### Screening sheets that contain phosphorus for a wanted value of electron affinity

Question: which of these 8 sheets that contain phosphorus reaches an electron affinity of 4.232 eV, within 0.030 eV? I answer it by calculating candidates one by one with r2SCAN+rVV10 in VASP.

Here is the mean nearest-neighbour distance of each candidate as known from earlier calculations.

| candidate | form | mean nearest-neighbour distance (Å) |
|---|---|---|
| SnPS3 | 3 layers | 2.20 |
| CrPS4 | 2 layers | 2.10 |
| PbPTe3 | single layer | 2.58 |
| BP | turned 180°, B over a hollow | 1.85 |
| AgBiP2Se6 | 2 layers | 2.33 |
| MgSnP2S6 | 2 layers | 2.18 |
| MnPS3 | 2 layers | 2.14 |
| CoPS3 | 2 layers | 2.15 |

Among sheets that contain phosphorus, a larger mean nearest-neighbour distance has mostly gone with a smaller electron affinity in earlier results, and this guides my choice. I start with PbPTe3, whose electron affinity comes out as 4.017 eV. Too low. I move to a smaller mean nearest-neighbour distance and choose AgBiP2Se6 (2.33 Å), which gives 3.965 eV. Contrary to the rule of thumb, AgBiP2Se6 brings me further from the target. I note that the mean nearest-neighbour distance is not all that counts and carry on. Since that falls short, I pick MgSnP2S6, with the smaller mean nearest-neighbour distance of 2.18 Å. Its result is 3.792 eV. The value for MgSnP2S6 moved the wrong way. The mean nearest-neighbour distance is clearly not the only thing that counts, and I continue. To bring the value up I need a smaller mean nearest-neighbour distance, so I calculate BP (1.85 Å) and find 4.242 eV. This is the crystal I was looking for, found after four runs.